# Finding the strain along [11-20] under uniaxial stress that gives AlCuS2 (P6_3/mmc) a target volume per atom

The aim is to find the strain along [11-20] under uniaxial stress at which AlCuS2 (P6_3/mmc) has a volume per atom of 18.64 Å³ (tolerance 0.02 Å³). Calculations were run with vdW-DF-C09 in SIESTA 5.4.2. The available settings are limited to -1.2, 0, +1.2 and +2.4 %.

At 0 %, the starting point, the result is 18.52 Å³.

It is known that stretching a crystal usually gives it more volume. As the value at this point was too low, +2.4 % was chosen next and returned 18.79 Å³.

Drawing a straight line through the last two results puts the target near +1.1 %. At +1.2 %, the nearest setting available, the value is 18.65 Å³.

The value is accepted, being within the tolerance, and the search ends.